### Matching a gap between filled and empty levels specification within carbon-doped crystals

Target: a gap between filled and empty levels of 0.383 eV, within 0.030 eV, among 12 carbon-doped crystals. Each candidate is calculated in turn with r2SCAN+D3(BJ) in the unnamed code.

Known values of the change in volume per atom, from earlier calculations, are as follows.

| candidate | crystal structure | defect | change in volume (%) |
|---|---|---|---|
| Si2GeN4 | Imma | C-doped, cell of 28 atoms | 1.178 |
| SiGe6Sn5 | P31m | C-doped, cell of 36 atoms | −3.216 |
| Hf3Ge3N8 | Imm2 | C-doped, cell of 28 atoms | 1.356 |
| GaInN2 | Cm | C-doped, cell of 36 atoms | 0.577 |
| Sb2AsS2 | C2/m | C-doped, cell of 30 atoms | −1.835 |
| ZnS | wurtzite | C-doped, cell of 48 atoms | −1.432 |
| CuInS2 | I-42d | C-doped, cell of 32 atoms | −2.509 |
| MoSe2 | P6_3/mmc | C-doped, cell of 24 atoms | −0.879 |
| Ga6PN5 | Cm | C-doped, cell of 24 atoms | 0.210 |
| TiPBr | P3m1 | C-doped, cell of 27 atoms | −2.274 |
| Si3N4 | P6_3/m | C-doped, cell of 42 atoms | 0.963 |
| Y2Sc2InN5 | C2/m | C-doped, cell of 30 atoms | 0.824 |

As earlier results for carbon-doped crystals show, a larger change in volume per atom usually means a larger gap between filled and empty levels. Candidates are chosen with this in mind.

The first candidate is C-doped Sb2AsS2, and its gap between filled and empty levels comes out as 0.000 eV. The value is below target. A larger change in volume per atom should help, so C-doped MoSe2 (change in volume per atom −0.879 %) was run next and gives 0.385 eV. That matches the target of 0.383 eV, and the search ends after two runs.